Which of 14 crystals of space group P3m1 that contain nitrogen has a heat capacity at 300 K of 18.96 J/(K·mol of atoms), within 0.20 J/(K·mol of atoms)? We calculate the heat capacity at 300 K one candidate at a time with PET-OMAD-S in UPET. Earlier calculations give the volume per atom of each candidate, listed below.

```
candidate  volume per atom (Å³)
ScAlInN3                  10.66
GaAlN2                    10.93
Al2GaN3                   10.79
YAlN2                     14.01
Ga2InN3                   12.73
In2PN                     20.18
Al2InP2N                  18.56
AlGa2N3                   11.08
YScInN3                   12.63
ScGaInN3                  11.04
AlIn2N3                   13.79
ScAlN2                    12.26
Al3P2N                    16.82
YGaN2                     14.63
```

For crystals of space group P3m1 that contain nitrogen, earlier results suggest a simple guide: a larger volume per atom usually comes with a higher heat capacity at 300 K.

We start with YGaN2, whose heat capacity at 300 K comes out as 19.69 J/(K·mol of atoms). Too high. We move to AlIn2N3, whose volume per atom is smaller at 13.79 Å³, and get 18.57 J/(K·mol of atoms). From a straight line through the last two points, the target should sit at a volume per atom of about 14.08 Å³. YAlN2, at 14.01 Å³, is the closest one left and gives 18.82 J/(K·mol of atoms). This is close enough, so the search ends with this crystal after three runs.